This example shows how to search 11 crystals of space group R3m for a minimum direct gap of 2.103 eV, to within 0.070 eV, by calculating the minimum direct gap of one candidate at a time with WC in FLEUR. The crystal structures used here had already been relaxed with PBEsol, which is a different method. The mean atomic mass is already known for all the candidates. It is listed below.

```
candidate  mean atomic mass (u)
Al2O3                        20
InGaZnO4                     45
MgZnO2                       30
GaInP2                       62
InBN2                        38
La2ScAlN4                    51
GeSe                         76
AlAgS2                       50
CdZnS2                       60
BeCdSeS                      58
ZnPbSeS                      96
```

A helpful pattern from earlier results on crystals of space group R3m is that a higher mean atomic mass usually comes with a smaller minimum direct gap. We follow it when choosing.

1. The first candidate is La2ScAlN4. Its minimum direct gap comes out as 0.234 eV.
2. The result is below the target, so the next candidate should have a lower mean atomic mass. We choose Al2O3, with 20 u, and get 4.089 eV.
3. If we draw a straight line through the last two results, the target falls at a mean atomic mass of roughly 36 u. The closest remaining candidate is InBN2 (38 u), which gives 0.844 eV.
4. Fitting a straight line to the last two results, we expect the target near a mean atomic mass of 31 u. We try MgZnO2, the nearest remaining candidate at 30 u, and get 1.619 eV.

Here the search finishes, and it has not turned up the crystal we wanted. Based on our results and on the rule used to choose candidates, a mean atomic mass between 20 u and 30 u would be expected, but none of the candidates still untried has one. Of everything we computed, MgZnO2's value of 1.619 eV was the closest.